### Finding the biaxial strain in the (001) plane that gives Tl2TeCl6 (Fm-3m) a chosen volume per atom

Using LDA in GPAW 26.7.0, I searched for the biaxial strain in the (001) plane at which Tl2TeCl6 (Fm-3m) has a volume per atom of 25.589 Å³, with a tolerance of 0.020 Å³. The calculations were limited to the settings -0.75, 0, +0.75 and +1.5 %. Any answer therefore refers to one of these values rather than to a point in between.

A first run was made at +1.5 %, and the result is 25.725 Å³. It is known that stretching a crystal usually gives it more volume. As the result up to this point was too high, this pointed towards 0 %, which gave 25.417 Å³. A linear estimate based on the last two runs gives about +0.84 %. The nearest available setting is +0.75 %, and there the result is 25.578 Å³. As this falls within the tolerance, no further runs were needed.